We look for a crystal among 10 crystals that contain titanium with a maximum zone-centre phonon frequency without LO shift of 274 cm⁻¹, to within 10 cm⁻¹. Each candidate is calculated separately, using optB88-vdW in CP2K. For each candidate, the volume per atom is already available from earlier calculations. The values are as follows.

| candidate | volume per atom (Å³) |
|---|---|
| TiN (zinc blende) | 12.14 |
| TiSnS4 (P-3m1) | 21.59 |
| TiMo3Te8 (P-6m2) | 27.86 |
| CaLa2Ti (P-3m1) | 33.05 |
| HfTiS4 (P-3m1) | 20.84 |
| TiAs (rock salt) | 17.69 |
| TiWTe2S2 (P-6m2) | 22.74 |
| TiB2 (P6/mmm) | 8.57 |
| TiN (rock salt) | 9.60 |
| TiMo3Se8 (P-6m2) | 21.91 |

To choose the next candidate, the workflow relies on earlier results for crystals that contain titanium: in these, a larger volume per atom mostly comes with a lower maximum zone-centre phonon frequency without LO shift.

First up is TiB2, with a result of 863 cm⁻¹. That is too high, so the next candidate has a larger volume per atom: CaLa2Ti, with 33.05 Å³. It gives 170 cm⁻¹. From a straight line through the last two points, the target should lie near a volume per atom of 29.38 Å³. Among the remaining candidates, TiMo3Te8 (27.86 Å³) is closest, and it yields 271 cm⁻¹. This is the crystal the search was looking for.